A step-by-step screen of crystals of three elements for a wanted density

Here we search among 15 crystals of three elements for a crystal with a density of 3.1 g/cm³, give or take 0.2 g/cm³. Each candidate is calculated separately with PBEsol in the unnamed code. The following table lists the candidates together with their mean atomic mass, which is already known.

| candidate | structure | mean atomic mass (u) |
|---|---|---|
| K3As5O9 | P31m | 37.41 |
| MoSiGe | I4mm | 65.55 |
| TiSnTe | P3m1 | 98.06 |
| CaInAs | R3m | 76.61 |
| NiAuF6 | P-3 | 46.21 |
| Cd2TeSe | I-42d | 107.85 |
| Na2Be2O3 | P2_1/c | 16.00 |
| GaIn3Te4 | P-1 | 115.57 |
| CdSnO3 | R-3 | 55.82 |
| TaVSe5 | Cmmm | 89.54 |
| SiGeO4 | I4_1md | 27.45 |
| FeRu2Sn3 | Imma | 102.35 |
| HgSbSe2 | R-3m | 120.07 |
| ScZrHg6 | P-6m2 | 167.47 |
| Li3PS4 | Pmn2_1 | 22.50 |

Earlier work on crystals of three elements shows a trend that helps here, since a higher mean atomic mass tends to come with a higher density. Following this trend, we can pick the next candidate more sensibly.

To get started, we calculate TiSnTe and obtain 7.1 g/cm³. This is too high, so we next try a crystal with a lower mean atomic mass: K3As5O9, whose mean atomic mass is 37.41 u. It gives 3.1 g/cm³. Since this result falls within the tolerance, we have found the crystal that matches 3.1 g/cm³, after two runs.